Thickness of a film with (100) faces as a control parameter for the density of states near the Fermi level of W2Mo (C2/m)

The thickness of a film with (100) faces at which the density of states near the Fermi level of W2Mo (C2/m) equals 0.943 states/eV per atom within 0.050 states/eV per atom is sought. Calculations are carried out with r2SCAN in VASP 6.6.1. Prior to these calculations, all structures were relaxed with PBE. Runs are possible at the following settings only: 4.8, 9.5, 14.3 and 19.1 Å.

The initial setting is 14.3 Å, for which the calculation gives 0.764 states/eV per atom. As the value falls short of the target and the direction of change is not yet known, a further run at 4.8 Å is carried out. It yields 1.803 states/eV per atom. The target lies between the results at 4.8 Å and 14.3 Å, so the next run is made at 9.5 Å, between these two settings. It gives 0.969 states/eV per atom. The target is thereby met within the tolerance, so no further runs are made.

The runs are summarized in the following table in chronological order.

| thickness (Å) | DOS within 0.2 eV of the Fermi level (states/eV per atom) |
|---|---|
| 14.3 | 0.764 |
| 4.8 | 1.803 |
| 9.5 | 0.969 |